### Search over strain along [0001] under uniaxial stress for a prescribed mean nearest-neighbour distance of CoNiGe4 (R-3m)

Calculations with LDA in CP2K 2026.2 are carried out at several settings of strain along [0001] under uniaxial stress in order to determine where the mean nearest-neighbour distance of CoNiGe4 (R-3m) reaches 2.3904 Å, within 0.0006 Å. The set of admissible settings is restricted to -1, -0.5, 0, +0.5 and +1 %.

A first calculation is carried out at -1 %. It gives 2.3871 Å. The present value is too low. As stretching a crystal usually moves its atoms apart, the appropriate next setting is 0 %. The calculation at this setting gives 2.3937 Å. A straight line through the last two runs reaches the target at about -0.50 %. The nearest available setting is -0.5 %, which gives 2.3903 Å. This value agrees with the target of 2.3904 Å within the tolerance, so no further run is required.